### Point defects in crystals that contain aluminium: selection of a crystal with a given maximum gap near the Fermi level

Among 10 point defects in crystals that contain aluminium, a crystal with a maximum gap near the Fermi level of 1.44 eV ± 0.08 eV is sought. Candidates are calculated one after another using CP2K at the LDA level. Earlier calculations provide the change in volume per atom for every candidate, as shown below.

```
candidate	crystal structure	defect	change in volume (%)
AlGaIn3P5	Imm2	10% Se	2.2
AlBiO3	R3c	Ge-doped, cell of 40 atoms	0.4
Al2GaInP4	P-42m	Sn-doped, cell of 32 atoms	-0.2
Al5InSb6	Pm	Se-doped, cell of 24 atoms	-1.1
Al3GaP4	P-43m	Hg-doped, cell of 32 atoms	1.1
ZnAl4CdO8	F-43m	12.5% Ge	2.5
AlIn3As2P2	Pmm2	8.33% Hg	-0.2
Al5GaN6	Cm	16.7% C	2.6
Al2TeSe	P3m1	Sb-doped, cell of 32 atoms	-1.4
AlGaIn2P4	P-4m2	25% Sn	0.4
```

Earlier results for point defects in crystals that contain aluminium show that those with a larger change in volume per atom mostly have a larger maximum gap near the Fermi level. This is used to guide the choice of candidates.

1. Se-doped Al5InSb6 was calculated first and yielded 0.22 eV.
2. Being below the target, the result points to a larger change in volume per atom. For Hg-doped Al3GaP4 (change in volume per atom 1.1 %), the calculation gave 1.46 eV.

The value falls within the tolerance, so the search was stopped at this crystal.